Choosing the biaxial strain in the (100) plane for Li3PO4 (Pmn2_1) to reach a set minimum direct gap

The question here is at which biaxial strain in the (100) plane the minimum direct gap of Li3PO4 (Pmn2_1) reaches 5.948 eV, within 0.020 eV. We answer it with PBE calculations in ABINIT. The calculations are restricted to the following settings: -1.5, -0.75, 0, +0.75 and +1.5 %.

Starting at +0.75 %, we obtain 5.878 eV. The value is below the target. Since one run alone does not indicate the direction, we try -0.75 %, which gives 6.035 eV. Drawing a straight line through the two most recent points gives roughly +0.08 % for the target. The closest setting we can use is 0 %, and it yields 5.959 eV. This is within the tolerance of the target, so the search ends here.